Target: an in-plane stress of 5.005 GPa ± 1.000 GPa for ScInN2 (R-3m), by adjusting the biaxial strain in the (0001) plane. Calculations: WC, SIESTA 5.4.2. Only the settings -2.4, -1.2, +1.2 and +2.4 % are available for runs.

At -2.4 %, the calculation gives -11.457 GPa. The value so far is too low. Since more stretching needs more tensile stress, the next setting is -1.2 %, which gives -5.463 GPa. A straight line through the two latest runs hits the target near +0.9 %, so the next run is at +1.2 %. It gives 4.963 GPa. That is close enough to the target of 5.005 GPa, and no further runs are needed.